**Exercise: matching a volume per atom within a set of crystals that contain oxygen**

Among 8 crystals that contain oxygen, we search for one with a volume per atom of 12.0 Å³ within 0.2 Å³, calculating each candidate separately with PBEsol in the unnamed code.

The table gives the known mean atomic mass of the candidates.

| candidate | mean atomic mass (u) |
|---|---|
| CeSO (half-Heusler) | 63 |
| SiO2 (P4_12_12) | 20 |
| Sr2HfSnO6 (Fm-3m) | 57 |
| BaCaTi2O6 (R3m) | 37 |
| Ba5Ta2Nb2O15 (P-3m1) | 61 |
| Ba4SrO5 (I4/m) | 72 |
| ZrNbPb2O6 (Pmm2) | 69 |
| Sc5InO9 (Cm) | 32 |

To guide the choice, we use a trend from earlier results for crystals that contain oxygen: those with a higher mean atomic mass mostly have a larger volume per atom.

1. A first calculation on ZrNbPb2O6 returns 13.9 Å³.
2. Too high, then. Next is Sr2HfSnO6, whose mean atomic mass of 57 u is lower, and it yields 13.6 Å³.
3. To bring the value down, BaCaTi2O6 is calculated (mean atomic mass 37 u, lower): 12.1 Å³.

That result matches the target of 12.0 Å³, and the search stops after three runs.